# Reaching a chosen maximum zone-centre phonon frequency without LO shift in SiGeSn2 (Pmm2) by adjusting biaxial strain in the (001) plane

For SiGeSn2 (Pmm2), we search for the biaxial strain in the (001) plane that yields a maximum zone-centre phonon frequency without LO shift of 332.48 cm⁻¹, allowing a deviation of 1.00 cm⁻¹. Each trial is a calculation with LDA in the unnamed plane-wave code. The settings available for the runs are limited to -2, -1, 0, +1 and +2 %.

We begin at 0 %, where the calculation yields 342.93 cm⁻¹. Because the value exceeds the target and one point alone does not reveal the trend, we add a run at +1 %, which yields 337.78 cm⁻¹.

Drawing a straight line through the two latest results, we expect the target near +2.0 %. We therefore run at +2 %, the closest setting available, and obtain 332.16 cm⁻¹. This lies within the tolerance of the target, so the search ends here.

The table below lists all of the runs described above, in the order in which they were made.

| strain (%) | max. phonon at Γ, no LO shift (cm⁻¹) |
|---|---|
| 0 | 342.93 |
| 1 | 337.78 |
| 2 | 332.16 |